The aim of this search is to find the share of Ca replaced by Sr at which the Young's modulus of Ca3AsBr3 (Pm-3m) reaches 49.8 GPa, within 0.5 GPa. Each setting is checked by a calculation with PET-OMat-S in UPET 0.3.1. Calculations are limited to a fixed set of settings, namely 0, 33.3, 66.7 and 100 %.

The initial run is made at 100 % and returns 47.3 GPa. With the starting setting at the edge of what is available and its result below the target, the search can only proceed in one direction. It moves to 33.3 %, where the calculation returns 51.9 GPa. The linear estimate from the last two runs is about 64 %. Taking the nearest available setting, 66.7 %, the calculation gives 49.8 GPa. With this, the target of 49.8 GPa is met within the tolerance, and no further runs are needed.